Search for a target mean nearest-neighbour distance among crystals of space group P4/nmm

Among 13 crystals of space group P4/nmm, a crystal is sought whose mean nearest-neighbour distance equals 1.7637 Å, within 0.0400 Å. Each candidate is calculated in turn with r2SCAN in the unnamed code. Each candidate's mean atomic mass, known beforehand, is given in the following table.

```
candidate   mean atomic mass (u)
LuTiSi                     83.64
AlAg                       67.43
CaGaO                      41.93
LiCdBi                    109.44
CoNiSi4                    38.33
MgSnP                      58.00
ZrSnTe                    112.51
LaClO                      63.45
Sr2FeCuSO3                 46.84
NaGdInHg                  123.91
CsMgBi                    122.06
BaCdBiF                   119.43
LiNiBC                     22.11
```

Earlier results for crystals of space group P4/nmm show that those with a higher mean atomic mass mostly have a larger mean nearest-neighbour distance, and this guides the choice.

As a starting point, ZrSnTe is calculated, giving a mean nearest-neighbour distance of 3.0118 Å. Since the result exceeds the target, the next candidate is LiNiBC, with a lower mean atomic mass of 22.11 u. Its result is 1.7607 Å. This crystal is therefore the one sought, and the search ends.